## Finding the biaxial strain in the (0001) plane at which GaAlAs2 (P3m1) reaches a target minimum direct gap

We wanted to find the biaxial strain in the (0001) plane at which the minimum direct gap of GaAlAs2 (P3m1) came to 1.456 eV, within 0.030 eV, and answered this with LAK calculations in VASP 6.6.1. The available settings were 0, +1.2, +2.4 and +3.6 %, and no calculations were made between or beyond them.

The first run, at +3.6 %, gave 1.101 eV. With the first run at the end of the available range and its result too low, every remaining candidate lay on one side. We took +1.2 % next and obtained 1.457 eV. The value was within the tolerance of the target, which ended the search.